# Finding the biaxial strain in the (0001) plane that gives CoNi3Si4 (R3) a chosen in-plane stress

For CoNi3Si4 (R3), we look for the biaxial strain in the (0001) plane at which the in-plane stress equals −3.39 GPa within 0.60 GPa. Each run uses MACE-MPA-0 in MACE 0.3.16. The setting must come from the list -2, -1, +1 and +2 %, as these are the only values at which a run is possible.

A first calculation at −2 % returns −6.89 GPa. So far the value is too low. Given that more stretching needs more tensile stress, the search turns to −1 %, where the calculation yields −3.27 GPa. This meets the target −3.39 GPa within the tolerance and ends the search after two runs.